The aim of this series of runs is to find the pressure at which the volume per atom of Sn (diamond) reaches 31.6 Å³, within 0.1 Å³. Each run is a GFN1-xTB calculation in tblite 0.8.0. The settings available for runs are 0, 1.5, 3 and 6 GPa, and each run uses exactly one of them.

The first run, at 0 GPa, gives 34.4 Å³. The value so far was too high, and since pressure lowers the volume per atom, the search moved to 1.5 GPa, which gave 33.6 Å³. From a straight line through the previous two points, the target should lie at about 5.3 GPa. The run at 6 GPa, the closest setting available, returns 31.6 Å³. As this lies within the tolerance of the target, the search ended at this point.